Searching crystals of space group R-3m that contain palladium for a target shear modulus

Among 8 crystals of space group R-3m that contain palladium, we seek one with a shear modulus of 26.7 GPa, allowing a deviation of 2.0 GPa. Each candidate is calculated separately with MACE-MPA-0, using MACE 0.3.16.

For each candidate, the formation energy is already available from earlier calculations and is collected in the table that follows.

```json
[
  {"candidate": "Fe4Pd", "formation energy (eV/atom)": 0.06},
  {"candidate": "Ni3Pd4", "formation energy (eV/atom)": 0.06},
  {"candidate": "Ni4CuPdSn2", "formation energy (eV/atom)": -0.19},
  {"candidate": "Li2Pd3Se8S", "formation energy (eV/atom)": -0.31},
  {"candidate": "Co4AgPd3", "formation energy (eV/atom)": 0.21},
  {"candidate": "Co3Pd", "formation energy (eV/atom)": 0.09},
  {"candidate": "FePd", "formation energy (eV/atom)": 0.01},
  {"candidate": "Lu4MgZnPd2", "formation energy (eV/atom)": -0.55}
]
```

For crystals of space group R-3m that contain palladium, earlier results show that the formation energy and the shear modulus mostly rise together, with a higher formation energy usually meaning a higher shear modulus. This pattern guided which candidates were tried. A first calculation, for FePd, returns 64.1 GPa. To bring the value down, the search turns to Li2Pd3Se8S, which has a lower formation energy of −0.31 eV/atom. Its result is 9.5 GPa. From a straight line through the previous two points, the target should correspond to a formation energy of about −0.21 eV/atom. The candidate nearest to this is Ni4CuPdSn2, with −0.19 eV/atom, which gives 28.2 GPa. This crystal is therefore the one the search was looking for, found after three runs.